## The band gap on the k-point mesh of crystals of space group Pnma compared with a target value

Using PBE+U in VASP, we calculate the band gap on the k-point mesh of 14 crystals of space group Pnma one by one until one reaches 0.79 eV, within 0.10 eV. A gap below 0.1 eV counts as zero.

The following table collects the volume per atom of the candidates from earlier calculations.

```
candidate,volume per atom (Å³)
LiMnPO4,11.15
NaVGeO4,11.97
LiFeSiO4,10.22
CrBiO3,12.14
Gd3InP3,24.00
NaCoF3,12.20
GdTmMnB2,17.31
EuMgAg,27.40
BaGdGa,33.62
VZnGeO4,12.01
CrCdO3,13.68
NdNiO3,11.55
BaEuSi4,26.78
EuSc2PtSi3,19.01
```

To choose among the candidates, we use what earlier results for crystals of space group Pnma show: a larger volume per atom mostly comes with a smaller band gap on the k-point mesh. The first calculation, for CrBiO3, gives a band gap on the k-point mesh of 2.24 eV. The value is too high. A larger volume per atom should help, so EuSc2PtSi3 (19.01 Å³) is next. Its result is 0.00 eV. A straight line through the last two results puts the target at a volume per atom of about 16.59 Å³. Of the candidates left, GdTmMnB2 comes nearest (17.31 Å³), and it gives 0.00 eV. Since the result lies below the target, we turn to a crystal with a smaller volume per atom. This is CrCdO3, at 13.68 Å³, and it gives 0.80 eV. That is within the tolerance of the target, and this crystal is the one we wanted.